# Locating the wanted Young's modulus among crystals that contain sulfur

Goal: a Young's modulus of 81 GPa, within 2 GPa, among 11 crystals that contain sulfur. One candidate per run, calculated with PET-OMAD-S in UPET. The table lists the volume per atom for each candidate, taken from earlier calculations.

```
candidate	volume per atom (Å³)
Zn6TeS5 (Cm)	20.57
PdPtS2 (Pmm2)	18.34
Cd2Ag4GeSnS8 (Pm)	23.00
CaPb3Se2S2 (R-3m)	26.42
Zn4TeSe2S (C2/m)	18.96
Ge8Se5S3 (P2/m)	20.57
Zn5CdTe3S3 (P3m1)	24.33
SrMoS4 (I4_1/a)	24.82
CsKMgS2 (P-4m2)	29.64
Na3AsSe2S2 (P2_1)	22.94
TiS (WC type)	14.31
```

In earlier results on crystals that contain sulfur, volumes per atom and Young's moduli mostly move in opposite directions, a larger volume per atom going with a lower Young's modulus. The search relies on this.

First, CsKMgS2 is calculated. Its Young's modulus is 27 GPa. The result lies below the target, so the search moves to a smaller volume per atom. CaPb3Se2S2, at 26.42 Å³, gives 67 GPa. Linear estimate: volume per atom of about 25.29 Å³. Nearest remaining candidate: SrMoS4 (24.82 Å³), giving 31 GPa. Against the rule of thumb, SrMoS4 moved the result away from the target. Volume per atom alone does not decide, and the search goes on. Next, with a smaller volume per atom: Zn6TeS5 (20.57 Å³), giving 80 GPa. Zn6TeS5 gives 80 GPa, which meets the target of 81 GPa. The search took four runs.